The task is to find, among 14 crystals of the Cu3Au type, one with an elastic constant C11 within 10 GPa of 251 GPa. Each candidate requires a separate PBEsol calculation in VASP. For each candidate, the mean nearest-neighbour distance is available from earlier calculations. The values are these:

```
candidate,mean nearest-neighbour distance (Å)
FeNi3,2.465
GaNi3,2.495
PdIr3,2.716
Pt3Ru,2.742
Mn3Si,2.502
Ni3Si,2.447
Fe3Ge,2.534
Mg3In,3.148
HfZn3,2.810
InAg3,2.927
MgGa3,2.930
Cd3Pd,2.949
Cd3Ni,2.896
Fe3Ni,2.463
```

Among crystals of the Cu3Au type, a larger mean nearest-neighbour distance has in earlier results mostly gone with a lower elastic constant C11. The choice of candidates follows this rule. The first candidate is FeNi3, with an elastic constant C11 of 313 GPa. Too high. Next: Fe3Ge, with a larger mean nearest-neighbour distance (2.534 Å). Result: 260 GPa. With this result the crystal matches the target of 251 GPa within the tolerance, and the search stops.